A target band gap: choosing among crystals of space group R3

Suppose we need a band gap of 1.5 eV, within 0.1 eV, and have 10 crystals of space group R3 to choose from. Using r2SCAN in the unnamed plane-wave code, we calculate the band gap of one candidate after another. The table below lists the volume per atom of every candidate, taken from earlier calculations.

| candidate | volume per atom (Å³) |
|---|---|
| Ga5InN6 | 12.008 |
| MgZnGeSnO6 | 10.587 |
| Na2Ta2S3O3 | 16.311 |
| Sr2CaGa3Ge3H3 | 18.621 |
| Pt4Bi3Sb5 | 24.005 |
| Al3GaO6 | 8.772 |
| GdGa3O6 | 10.713 |
| Mg2Zn3CdO6 | 12.443 |
| Si13Sn | 21.009 |
| Al7As6P | 22.526 |

Earlier results for crystals of space group R3 show that those with a larger volume per atom mostly have a smaller band gap. We use this to guide the choice.

We start with Pt4Bi3Sb5. Its band gap comes out as 0.0 eV.

That is too low, so the next crystal should have a smaller volume per atom: Sr2CaGa3Ge3H3, with 18.621 Å³. It gives 0.8 eV.

From the last two results, a linear estimate gives a volume per atom of about 13.910 Å³. We take Mg2Zn3CdO6, the nearest remaining crystal at 12.443 Å³, and get 1.7 eV.

Too high. We pick a crystal with a larger volume per atom, Na2Ta2S3O3 (16.311 Å³), and get 1.5 eV.

That is close enough to the target of 1.5 eV, so this crystal is the answer.